Using PBE+D3(BJ) in VASP 6.6.1, we determine at which share of Se replaced by S the lattice parameter c of Se (P3_221) comes to 4.87 Å, within 0.04 Å. Keep in mind that runs exist only for 0, 33.3, 66.7, 83.3 and 100 %, so the answer must be one of these settings.

The search starts at 83.3 %, and the value there is 4.52 Å.

The value falls short of the target, but from one run the direction cannot be known. A second run at 33.3 % gives 4.90 Å.

Since this lies within the tolerance, the search is finished.

Between the calculated points, an interpolation places exactly 4.87 Å at roughly 37.2 %.